Runs with PET-MAD-S 1.6 in UPET are used to find a crystal with a volume per atom of 23.462 Å³, within 0.900 Å³. There are 15 crystals of space group Cmmm to choose from, and they are calculated one at a time.

The table below lists the known mean atomic mass of each candidate.

| candidate | mean atomic mass (u) |
|---|---|
| RuWO4 | 58 |
| CuGe3Te4 | 99 |
| Te | 128 |
| WMoO4 | 57 |
| Ti4C3 | 33 |
| TaGe | 127 |
| LiLa4CuO8 | 54 |
| Zn6Te5Se | 92 |
| TiSO4 | 24 |
| Hf3TiN4 | 80 |
| MgBeC4 | 14 |
| ReMoO6 | 47 |
| Pb10Te5SeS4 | 146 |
| Sc7InN8 | 34 |
| CsSbI4 | 127 |

Within crystals of space group Cmmm, the volume per atom is mostly larger where the mean atomic mass is higher. This rule from earlier results directs the search.

A first calculation for Sc7InN8 yields a volume per atom of 11.437 Å³.

The target is higher than this. A higher mean atomic mass is needed. Hf3TiN4, with 80 u, yields 11.155 Å³.

The result for Hf3TiN4 moved away from the target, against the rule of thumb. So the mean atomic mass is not all that counts. The search goes on. Since the result is below the target, the next candidate should have a higher mean atomic mass. We pick CsSbI4 (127 u), which gives 54.895 Å³.

A linear estimate gives about 93 u for the mean atomic mass. Among the remaining crystals, Zn6Te5Se at 92 u is nearest. It gives 22.844 Å³.

The result matches the target of 23.462 Å³ within the tolerance. The search ends with this crystal.